This search varies the biaxial strain in the (0001) plane for GeSiC2 (P3m1). The target volume per atom is 11.12 Å³, within 0.03 Å³. Each run is a calculation with PBE in VASP 6.6.1. The available settings are -1, 0, +1 and +2 %. No other setting can be run.

First run at 0 %. Result: 11.33 Å³. Result so far: too high. From physics, stretching a crystal usually gives it more volume. The search therefore continues with -1 %, which gives 11.13 Å³. This matches 11.12 Å³ within the tolerance. The search stops after two runs.